At which share of Zn replaced by Au does the lattice parameter c of ZnS (wurtzite) reach 6.384 Å, within 0.007 Å? Calculations with MACE-MPA-0+D3(BJ) in MACE 0.3.16 answer this. The available settings are 0, 5.56, 12.5 and 25 %, and no other values can be run.

We start at 12.5 %. The result is 6.307 Å. The first result falls short of the target. A second point is needed to see the direction, so we calculate at 0 % and get 6.236 Å.

A straight line through the last two runs reaches the target at about 26.1 %. The nearest available setting is 25 %, which gives 6.382 Å. Since this value lies within the tolerance, no further run is needed.